We look for the pressure at which the density of InAlN2 (P3m1) reaches 5.499 g/cm³ within 0.009 g/cm³, and answer this with r2SCAN calculations in VASP 6.6.1. Calculations are possible at 0, 1.5, 3, 4.5 and 6 GPa and at no intermediate or further settings.

At 0 GPa, the first run yields 5.450 g/cm³. So far the result is too low, and pressure raises the density. The search therefore continues with 1.5 GPa and obtains 5.498 g/cm³. This lies within the tolerance of the target, so the search ends.